This search covers 11 crystals of space group P-6m2. The target bulk modulus is 171.3 GPa, within 5.0 GPa. Candidates are calculated one after the other with MACE-MPA-0+D3(BJ) in MACE. For each candidate, earlier calculations provide the formation energy. These values are listed below.

| candidate | formation energy (eV/atom) |
|---|---|
| Y4As2O3 | -2.404 |
| InSe | -0.505 |
| Y4As2Se3 | -1.392 |
| Hf2SO | -1.880 |
| Ga2SeS | -0.656 |
| WMoSe4 | -0.648 |
| Y4As2S3 | -1.633 |
| AlInAg2O4 | -1.590 |
| Lu2GaInSe6 | -1.068 |
| Y5GaN6 | -1.459 |
| MgSc2SiO6 | -3.144 |

Earlier data on crystals of space group P-6m2: formation energy and bulk modulus mostly move in opposite directions. So a higher formation energy points to a lower bulk modulus. This guides the selection.

Start with Hf2SO. The run gives 156.1 GPa.

The last result is too low, so the search moves to a lower formation energy. Y4As2O3 (-2.404 eV/atom) gives 102.6 GPa.

The result of Y4As2O3 contradicts the rule of thumb. It lies further from the target. The formation energy is not the only factor. The search goes on. The next candidate, MgSc2SiO6, has a lower formation energy (-3.144 eV/atom), as the last result was too low. It gives 174.5 GPa.

This crystal is the one sought. The search ends.